## Strain along [010] under uniaxial stress required for a given effective electron mass of La2LuAlO6 (C2/m)

The question is which strain along [010] under uniaxial stress brings the effective electron mass of La2LuAlO6 (C2/m) to 1.148 mₑ, within 0.004 mₑ. It is answered by PBEsol calculations carried out with VASP 6.6.1. Runs are available at -3.6, -2.4, -1.2 and 0 % and at no intermediate or further settings.

The first run, at −1.2 %, gives 1.115 mₑ. Too low a value was obtained. With only one run the direction is unknown, so a second one is done at −2.4 %. It gives 1.150 mₑ. This meets the target within the tolerance. The search stops here, with two runs made in total. The interpolated setting that gives exactly 1.148 mₑ is about −2.33 %.